The task is to find, among 11 crystals that contain gallium, a crystal whose band gap is 2.776 eV to within 0.100 eV. Candidates are computed one by one with PBE in SIESTA 5.4.2. Before these calculations, the structures were relaxed using PBEsol, which is not the method used for the values here. We already have the mean atomic mass for all candidates. These values are listed here.

```
candidate           mean atomic mass (u)
Sc2AlGaP4 (P3m1)                    38.8
Ga4W (Immm)                         92.5
La4GaAgO8 (C2/m)                    61.5
Al2Ga4AsP5 (Pmm2)                   46.9
AlGa3AsP3 (R3m)                     50.5
TiGa3 (I4/mmm)                      64.3
Sr2GaPN4 (P4mm)                     41.5
AlGa6SbAs6 (Cm)                     72.6
MgGa2O4 (spinel)                    32.5
ScGa3 (Cu3Au type)                  63.5
GaAlN2 (R3m)                        31.2
```

The choice is guided by what earlier results show for crystals that contain gallium, namely that a higher mean atomic mass mostly comes with a smaller band gap. For the first candidate, La4GaAgO8, the calculation gives 1.617 eV. Too low. The next candidate, Al2Ga4AsP5, has a lower mean atomic mass (46.9 u) and gives 1.486 eV. Here the rule of thumb fails, since Al2Ga4AsP5 moves the result away from the target. We bear in mind that the mean atomic mass is not all that counts and continue. To bring the value up, we pick GaAlN2, whose mean atomic mass of 31.2 u is lower. This yields 2.807 eV. This is the crystal we were looking for, and the search ends here.